The target is a formation energy of -0.41 eV/atom, within 0.02 eV/atom, among 9 crystals of space group P-6 that contain platinum. The formation energy is obtained for one candidate at a time from PBEsol calculations in GPAW.

For all candidates, the mean atomic mass is available beforehand. The values are as follows.

```
candidate,mean atomic mass (u)
NaMgPt4,138
Pt6SiGe2,149
LiMgPt4,135
MgCdPt4,153
MgAuPt4,167
Pd3Pt3SiGe2,120
Ti3Pt3Si2Ge,95
Pd3Pt3Si2Ge,115
Ta3Pt3SiGe2,145
```

Earlier results for crystals of space group P-6 that contain platinum show that those with a higher mean atomic mass mostly have a higher formation energy. This guides the choice of candidates.

For Pt6SiGe2, the first candidate, the calculated formation energy is -0.47 eV/atom.

This is too low, so a crystal with a higher mean atomic mass is taken next: MgCdPt4, whose mean atomic mass is 153 u. It gives -0.40 eV/atom.

Having reached the target after two runs, the search ends with this crystal.